# Strain along [100] under uniaxial stress as a control on the volume per atom of Mg2Sc2AlGaO8 (Pm)

My aim in this section is to find the strain along [100] under uniaxial stress at which Mg2Sc2AlGaO8 (Pm) attains a volume per atom of 11.370 Å³, to within 0.005 Å³. The calculations were done with PET-OMat-S, using UPET 0.3.1. Calculations are available only at the following settings: -0.8, 0, +0.8 and +1.6 %.

I started the search at 0 %, where the value comes out as 11.337 Å³. The value so far is too low. Since stretching a crystal usually gives it more volume, I move to +0.8 %, which gives 11.369 Å³. With this result inside the tolerance, no further runs are needed. The search took two runs.